## Reaching a chosen lattice parameter a in CaHg (CsCl type) by adjusting the share of Hg replaced by Cd

The target is a lattice parameter a of 5.3075 Å (within 0.0030 Å) for CaHg (CsCl type). Calculations with PBEsol in VASP locate the required share of Hg replaced by Cd. Within this study, simulations are restricted to 0, 33.3, 66.7 and 100 %.

Initially, at 100 %, the value is 5.3325 Å.

Here the first setting, taken from one end of the range, gave too high a result. Consequently, the search moves to 33.3 %, which gives 5.2836 Å.

Next comes 66.7 %, the setting closest to the linear estimate of about 66 %. It gives 5.3061 Å.

Since this matches the target of 5.3075 Å within the tolerance, no further runs are needed.